### Biaxial strain in the (100) plane as a control on the density of FeNiPdPt (Pmm2)

This section traces a search for the biaxial strain in the (100) plane at which the density of FeNiPdPt (Pmm2) equals 13.433 g/cm³, within 0.020 g/cm³, based on EAM calculations performed in LAMMPS. Calculations are available only at the following settings: -3.6, -2.4, -1.2 and 0 %.

The first run, at -1.2 %, gives 13.544 g/cm³.

The current value is too high, and the physics offers a clear guide here: stretching a crystal usually lowers its density. Following this, the search turns to 0 %, where the value is 13.442 g/cm³.

That result is close enough to the target, so no further runs are needed. In total the search took two runs.